Choice of a crystal with a prescribed transverse speed of sound from crystals that contain carbon

To find which of 8 crystals that contain carbon has a transverse speed of sound of 3.542 km/s within 0.070 km/s, I calculated the candidates one by one using UPET 0.3.1 at the PET-OMat-S level. For all candidates the mean atomic mass is known beforehand, as shown here.

| candidate | structure | mean atomic mass (u) |
|---|---|---|
| Hf8Al4CN3 | P-3m1 | 99 |
| Ge5C3 | P3m1 | 50 |
| TaVC2 | P4/mmm | 64 |
| TaSi4C5 | Cm | 35 |
| GeSn2C | P-4m2 | 81 |
| Ti2RuC2N | P-3m1 | 39 |
| WMoSiC | P3m1 | 80 |
| Ti8CN3 | Cmmm | 36 |

Earlier results for crystals that contain carbon show that those with a higher mean atomic mass mostly have a lower transverse speed of sound, and I used this to guide the choice.

I began with Ti2RuC2N, which gave 4.333 km/s. This is too high, so I turned to a crystal with a higher mean atomic mass: TaVC2, whose mean atomic mass is 64 u. It gave 4.295 km/s. The value was too high. WMoSiC has a higher mean atomic mass (80 u) and gave 3.641 km/s. From the last two results, a linear estimate pointed to a mean atomic mass of about 82 u. Among the remaining candidates, GeSn2C was closest, with 81 u, and its result was 2.319 km/s. I found no crystal that meets the target of 3.542 km/s. Judging by the values obtained and by the rule used to choose candidates, the sought crystal would have a mean atomic mass from 80 u to 81 u. None of the candidates not yet computed lies in this interval. Of those computed, WMoSiC came closest, with 3.641 km/s.